**Matching a wanted density within crystals that contain selenium**

Using VASP with PBEsol, we calculate the density of 8 crystals that contain selenium one by one until one comes to 3.662 g/cm³, within 0.200 g/cm³. The mean atomic masses of the candidates, known in advance, are:

\begin{tabular}{lrr}
\hline
candidate & structure & mean atomic mass (u) \\
\hline
CsRbSe & P4/mmm & 99 \\
LuTlSe2 & R-3m & 134 \\
Cd4HgSe5 & Imm2 & 105 \\
La2TiCuSe6 & Fm-3m & 86 \\
CaCu2SiSeS3 & Cm & 46 \\
Hg4TeSeS2 & P-4m2 & 134 \\
Cs3Bi7Se12 & Cm & 128 \\
Na4Ag3AuTe2Se2 & Fmm2 & 85 \\
\hline
\end{tabular}

Among crystals that contain selenium, a higher mean atomic mass has mostly gone with a higher density in earlier results, and the search uses this as a guide.

Starting with Hg4TeSeS2, we obtain 7.805 g/cm³.

This is too high, so the next candidate has a lower mean atomic mass: CaCu2SiSeS3, with 46 u. It gives 3.861 g/cm³.

That meets the target of 3.662 g/cm³ within the tolerance. The search ends here, after two runs.